Finding the biaxial strain in the (001) plane that gives ZrHfSi2O8 (I-4m2) the wanted band gap

This search concerns ZrHfSi2O8 (I-4m2). We want the biaxial strain in the (001) plane at which its band gap is 5.02 eV, within 0.02 eV. All runs use PBEsol in GPAW 26.7.0. Pick the setting from this list: -4.5, -3, -1.5 and 0 %. Other values cannot be run.

Run 1 is at 0 %. We get 4.76 eV. The first setting was at the edge of the range. Its result is too low. The remaining settings all lie on one side of it. Next comes -1.5 %, which gives 4.86 eV. We draw a straight line through the last two results. It meets the target at about -3.9 %. We run at -4.5 %, the closest setting we have, and get 5.06 eV. The results at -4.5 % and -1.5 % bracket the target. Next we run at -3 %, between the two. It gives 4.96 eV. The closest result is 5.06 eV, from -4.5 %. It is still outside the tolerance. The target 5.02 eV lies between the results for the neighbours -4.5 % and -3 %. A straight line between these results crosses the target at about -3.9 %.